At which pressure does the Fermi velocity of HfWCN (R3m) reach 6.8 ×10⁵ m/s, within 0.1 ×10⁵ m/s? I answer this question with PBE calculations in GPAW 26.7.0. The settings at which I am able to carry out runs are 0, 5, 10 and 15 GPa.

My first run is at 0 GPa. The result is 6.4 ×10⁵ m/s. My first run used a setting at the end of the range, and its value came out too low. Only settings on one side remain, so I try 5 GPa next, which gives 6.5 ×10⁵ m/s. The last step went the right way but not far enough, so I go further, to 10 GPa. It gives 6.6 ×10⁵ m/s. Going in the same direction, I try 15 GPa next, since the last step did not go far enough. It gives 6.8 ×10⁵ m/s. I have reached the target of 6.8 ×10⁵ m/s: 15 GPa gives 6.8 ×10⁵ m/s, and the search needed four runs.